Selection of a crystal of prescribed effective hole mass from crystals that contain selenium

The target is an effective hole mass of 0.224 mₑ ± 0.040 mₑ. Among 16 crystals that contain selenium, candidates are calculated one by one using TASK (VASP). Input structures were relaxed with r2SCAN in a separate step. Earlier calculations give the band gap of each candidate:

```
candidate    structure  band gap (eV)
Ga2Se2S           Imm2          2.638
Zn2TeSe          I-42d          2.615
Al2Se2S           Imm2          3.681
Zn3Hg3Se2S4       P3m1          1.272
Sn2Se3S             C2          2.498
MgCd2Se2S         P3m1          1.425
CuSeCN          P6_3mc          2.663
Zn3Cd3Se2S4       P3m1          2.726
Mg3Zn3Se2S4       P3m1          3.413
MnInAsSe           R3m          1.098
Cu2B2SeS3           C2          2.169
Al3CuP2Se2       P-4m2          1.540
MgPb2Se2S         P3m1          1.316
MgInAsSe           R3m          1.675
TlCu2BSe4          I-4          0.375
BeCd2Se3            Cc          2.689
```

The selection is guided by earlier results for crystals that contain selenium: in these, band gap and effective hole mass mostly increase together.

Starting with BeCd2Se3, the effective hole mass is 0.543 mₑ. This is above the target, so the next candidate has a smaller band gap: MgInAsSe, with a band gap of 1.675 eV. It gives 0.228 mₑ. This crystal meets the criterion. The search ends after two runs.